# Setting the density of Li2S (antifluorite): a search over biaxial strain in the (001) plane

Li2S (antifluorite): the biaxial strain in the (001) plane is sought at which the density equals 1.66 g/cm³ within 0.01 g/cm³. Runs use PBEsol in Quantum ESPRESSO 7.5. Runs are available only at -2, -1, 0, +1 and +2 %.

The search begins at 0 %, with a result of 1.69 g/cm³.

Stretching a crystal usually lowers its density. With the value too high, the next run uses +2 % and gives 1.64 g/cm³.

The last two runs, joined by a straight line, put the target near +1.2 %. The run at +1 %, the closest setting available, gives 1.66 g/cm³.

This is within tolerance. The search ends.